Searching crystals that contain tin for a given band gap

Among 11 crystals that contain tin, one with a band gap of 3.47 eV is sought, within 0.05 eV. The band gap comes from LDA runs in GPAW 26.7.0, one candidate after the other. Structures had been relaxed with r2SCAN before these calculations.

The table lists the known mean atomic mass for each candidate.

```
candidate    structure  mean atomic mass (u)
AuPd2Sn        Heusler                132.13
BaAg2SnS4         I222                 75.00
SnPb3Se2S2        Pmm2                120.30
Sn4TeSe2S5          Cm                 76.72
SnAs         rock salt                 96.82
Ge4Sn             C2/m                 81.85
Cd2GeSnAsP3         P1                 73.00
Ti2GeSnO8           P3                 34.59
CdSn2Pb3S6        Cmmm                 96.98
ZnBeSn2As4         I-4                 76.44
MgSnO3            P4mm                 38.20
```

Earlier results for crystals that contain tin suggest that a higher mean atomic mass usually comes with a smaller band gap. The search uses this.

First: Cd2GeSnAsP3. Result: 0.16 eV. Below the target. Ti2GeSnO8 has a lower mean atomic mass, 34.59 u, and gives 3.49 eV. A match. Search finished after two runs.